Finding the biaxial strain in the (0001) plane that gives WS2 (R3m) the wanted band gap

This section looks for the biaxial strain in the (0001) plane that brings the band gap of WS2 (R3m) to 0.942 eV within 0.005 eV. Each run is a PBE+D3(BJ) calculation in VASP. Calculations are limited to this set: -3.6, -2.4, -1.2 and 0 %.

We start at 0 % and get 0.916 eV. The first run, at the outermost setting, gave a value that is too low. With that, the search can only move in one direction. Next comes -2.4 %, with a result of 0.973 eV.

From the last two runs, a linear estimate puts the target at roughly -1.1 %. We run at -1.2 %, as close as we can get, and obtain 0.940 eV. That is close enough to 0.942 eV, and the search ends after three runs.